## The band gap of K2PdBr4 (P4/mmm) as a function of share of Br replaced by Cl: locating a target value

We want to find the share of Br replaced by Cl at which K2PdBr4 (P4/mmm) has a band gap of 1.07 eV, to within 0.01 eV. The calculations are done with LDA in PySCF 2.15.1. The crystal structures had been relaxed with PBEsol before these calculations. No settings other than 0, 25, 75 and 100 % can be used for a run.

We begin with 100 %, which yields 1.30 eV. The first run used a setting at one end of the available range, and its result came out too high. Only settings on one side are left to try, so the next run uses 75 %. It gives 1.22 eV. The last two runs, joined by a straight line, point to roughly 28 %. At 25 %, the nearest setting available, the result is 1.10 eV. The direction was right, but the step was too short. The next run is at 0 %, further on. It gives 1.07 eV. The result is within the tolerance, which completes the search. In total we made four runs.